The task is to find the biaxial strain in the (0001) plane at which CrFeCo4Ge2 (R-3m) has a strain normal to the plane of 1.35 %, allowing a deviation of 0.10 %. To do so, we perform calculations with PET-OMat-S in UPET. In the present case, a calculation can be run at -2, -1, +1 and +2 % only.

To begin with, we try −1 %, and the result is 0.62 %. The current value is too low. From physics we expect the following: a crystal that is stretched in a plane usually gets thinner across it. Following this, we continue with −2 % and obtain 1.32 %. This is within the tolerance of the target, so the search ends here after two runs.